The aim was to find which of 12 sheets that contain titanium had a work function of 5.09 eV, within 0.03 eV. The work function was calculated with PBEsol in Quantum ESPRESSO, one candidate at a time. The following table gives the mean nearest-neighbour distance of the candidates, as found in earlier calculations.

| candidate | mean nearest-neighbour distance (Å) |
|---|---|
| TiReS4 | 2.371 |
| TiMo2Se6 | 2.502 |
| Ti2Te3S | 2.573 |
| TiTaTe2S2 | 2.537 |
| TiTeS | 2.516 |
| TiWTe2Se2 | 2.579 |
| ZrTiSe2S2 | 2.484 |
| Ti2Se3S | 2.460 |
| ZrTi3Se4S4 | 2.462 |
| ZrHfTiSe6 | 2.586 |
| Ti2SeS3 | 2.414 |
| TiS2 | 2.402 |

Earlier results for sheets that contain titanium had shown that those with a larger mean nearest-neighbour distance mostly had a smaller work function. This guided the choice of candidates.

1. Calculation began with Ti2Te3S, whose work function came out at 5.04 eV.
2. This was too low, so a crystal with a smaller mean nearest-neighbour distance came next: TiTaTe2S2, with 2.537 Å. It gave 4.69 eV.
3. Against the rule of thumb, the result for TiTaTe2S2 lay further from the target than before. The mean nearest-neighbour distance thus did not account for everything, and the search proceeded. A result that low called for a smaller mean nearest-neighbour distance. The next candidate, ZrTi3Se4S4, with a mean nearest-neighbour distance of 2.462 Å, gave 5.45 eV.
4. A linear estimate from the last two results placed the target near a mean nearest-neighbour distance of 2.498 Å. The closest remaining candidate was TiMo2Se6, at 2.502 Å, which gave 5.17 eV.
5. A linear estimate through the last two results suggested a mean nearest-neighbour distance near 2.513 Å. The nearest remaining candidate, TiTeS at 2.516 Å, yielded 5.10 eV.

This crystal met the tolerance, and the search stopped after five runs.